## Search among crystals that contain tin for a target formation energy

Using PBEsol in the unnamed code, we searched among 12 crystals that contain tin for one whose formation energy is -1.43 eV/atom, allowing a deviation of 0.07 eV/atom, and calculated the candidates one by one. The table below lists the mean nearest-neighbour distance of the candidates, taken from calculations carried out earlier.

```
candidate	mean nearest-neighbour distance (Å)
GeSnTe2 (P4/mmm)	3.06
Si5Sn (R32)	2.61
Si3Sn2Pb3 (P3m1)	2.73
SnPbO3 (cubic perovskite)	2.20
InPd2Sn (P4/mmm)	2.82
BaCaSn2O6 (Pm)	2.15
SiSnPb2O8 (Cmm2)	1.93
Si5GeSn2 (P3m1)	2.42
Ge15Sn (P3m1)	2.47
NiSnSb (Pmn2_1)	2.53
ZnCdSn2O4 (P4/mmm)	2.38
LaPtSn (half-Heusler)	2.94
```

For crystals that contain tin, previous results indicate that the formation energy tends to be higher where the mean nearest-neighbour distance is larger, and the choice of the next candidate followed this trend.

A first calculation, for GeSnTe2, yielded a formation energy of -0.16 eV/atom. This is too high, so we turned next to a crystal with a smaller mean nearest-neighbour distance, namely NiSnSb, whose mean nearest-neighbour distance is 2.53 Å. It gave -0.22 eV/atom. Since the value lay above the target, the next candidate was SiSnPb2O8, which has a smaller mean nearest-neighbour distance of 1.93 Å, and its calculation returned -1.48 eV/atom. That matches the target of -1.43 eV/atom, and the search was complete.